## Selecting a crystal by formation energy from crystals of space group C2

Which of 15 crystals of space group C2 has a formation energy of -0.5309 eV/atom, within 0.1000 eV/atom? We calculate the formation energy for one candidate at a time with PBEsol in VASP 6.6.1. The table below collects the mean nearest-neighbour distance of the candidates from earlier calculations.

```json
[
  {"candidate": "Ti4Si7Ge", "mean nearest-neighbour distance (Å)": 2.52},
  {"candidate": "Cd2Ge2AsP3", "mean nearest-neighbour distance (Å)": 2.40},
  {"candidate": "ScInCu2W4O16", "mean nearest-neighbour distance (Å)": 1.90},
  {"candidate": "SiCO4", "mean nearest-neighbour distance (Å)": 1.41},
  {"candidate": "Al2Ga2In2SbAs5", "mean nearest-neighbour distance (Å)": 2.51},
  {"candidate": "Pb2P2S7", "mean nearest-neighbour distance (Å)": 2.19},
  {"candidate": "Al3InAs2P2", "mean nearest-neighbour distance (Å)": 2.41},
  {"candidate": "LaYNb2O8", "mean nearest-neighbour distance (Å)": 1.96},
  {"candidate": "LuYSi2O7", "mean nearest-neighbour distance (Å)": 1.74},
  {"candidate": "Ga3In5P8", "mean nearest-neighbour distance (Å)": 2.43},
  {"candidate": "Ga2Ag2SeS3", "mean nearest-neighbour distance (Å)": 2.36},
  {"candidate": "Li3Cu5O4", "mean nearest-neighbour distance (Å)": 1.82},
  {"candidate": "Al5Sb2AsN2", "mean nearest-neighbour distance (Å)": 2.12},
  {"candidate": "ZrTi3Mo4Si8", "mean nearest-neighbour distance (Å)": 2.56},
  {"candidate": "Zr2HfTiS6O2", "mean nearest-neighbour distance (Å)": 2.20}
]
```

The choice follows a trend in earlier results for crystals of space group C2: where the mean nearest-neighbour distance is larger, the formation energy is mostly higher as well.

A calculation on Al3InAs2P2 opens the search and returns -0.4234 eV/atom. This is too high, so the next candidate has a smaller mean nearest-neighbour distance: Ga2Ag2SeS3, at 2.36 Å. It gives -0.4923 eV/atom. With this result, the crystal matches the target, and the search finishes.